This search went through 10 crystals that contain iron to find one with a maximum lasting d-shell moment of 1.56 μB, within 0.20 μB, with the maximum lasting d-shell moment obtained for each candidate in turn from PBEsol+DMFT calculations in w2dynamics. All structures used here had first been relaxed with r2SCAN. DMFT describes the paramagnet at 600 K.

For each candidate, the maximum instantaneous d-shell moment was available from previous calculations. These values are listed here.

\begin{tabular}{lrr}
\hline
candidate & structure & max. instantaneous moment of a d shell (μB) \\
\hline
InFe5 & Cmmm & 2.622 \\
FeSi2 & P4/mmm & 1.573 \\
Ba2TaFeO6 & Fm-3m & 4.743 \\
FeSi2 & fluorite & 1.602 \\
Al4FeOs & Pmc2\_1 & 1.734 \\
AlFe6SnC2 & Fm-3m & 1.922 \\
Al5Fe3 & P4/mmm & 1.626 \\
Fe2Ni4Pt3 & C2/m & 2.865 \\
SrLaFe2O5 & P4/mmm & 4.346 \\
Ba2Fe2H2Se2O & I4/mmm & 3.843 \\
\hline
\end{tabular}

We used a trend seen in earlier results for crystals that contain iron: a larger maximum instantaneous d-shell moment mostly went with a larger maximum lasting d-shell moment.

First, FeSi2 (P4/mmm) was calculated, giving a maximum lasting d-shell moment of 0.20 μB. Since the value was too low, the next candidate had a larger maximum instantaneous d-shell moment. This was InFe5, with a maximum instantaneous d-shell moment of 2.622 μB, and it gave 2.32 μB. From the last two results, a linear estimate pointed to a maximum instantaneous d-shell moment of about 2.246 μB. Among the remaining candidates, AlFe6SnC2 was closest, with 1.922 μB, and its result was 0.87 μB. The search ended without a match. From the results so far and the rule that guided the search, the wanted crystal was expected to have a maximum instantaneous d-shell moment between 1.922 μB and 2.622 μB, but none of the untried candidates fell in that range. The closest result was that of AlFe6SnC2, at 0.87 μB.